PbZrO3 (cubic perovskite): solving for the pressure at a wanted volume per atom

Question: at what pressure does the volume per atom of PbZrO3 (cubic perovskite) reach 13.54 Å³, within 0.04 Å³? I answered this with PBEsol calculations in GPAW. There are no runs outside 0, 4, 8 and 12 GPa, so intermediate settings cannot be checked.

Starting at 0 GPa gives 14.13 Å³. Current result: too high. Pressure lowers the volume per atom, so the correction points one way, and 8 GPa is the next run. It gives 13.53 Å³.

This meets the target within the tolerance. Total: two runs. If exactly 13.54 Å³ is wanted, interpolating the runs gives roughly 7.87 GPa.